**Searching crystals that contain cadmium for a given minimum direct gap**

There are 8 candidates, all crystals that contain cadmium. The goal is a minimum direct gap of 1.342 eV, with a tolerance of 0.040 eV. Calculations use BLYP in SIESTA 5.4.2, one crystal at a time. The geometries are r2SCAN-relaxed.

For every candidate, the mean atomic mass is already known:

| candidate | mean atomic mass (u) |
|---|---|
| CdSiGeSnO7 (P1) | 40.35 |
| MgZn3CdSe5 (Imm2) | 72.77 |
| MgZnCd2S4 (P3m1) | 55.34 |
| BaCd2AsP (P4mm) | 93.61 |
| SrCaCd4P4 (C2/m) | 70.12 |
| SrCaCd4As4 (C2/m) | 87.70 |
| Cd5Se2S3 (R3m) | 81.62 |
| MgZnCdO3 (P2_1/m) | 41.68 |

Earlier results for crystals that contain cadmium show a trend. Those with a higher mean atomic mass mostly have a smaller minimum direct gap. This guides the choice.

The first candidate is SrCaCd4P4. Its minimum direct gap comes out at 0.914 eV.

Too low. MgZnCdO3, with a lower mean atomic mass of 41.68 u, comes next. It yields 1.337 eV.

This crystal fits the requirement. No further candidates are needed.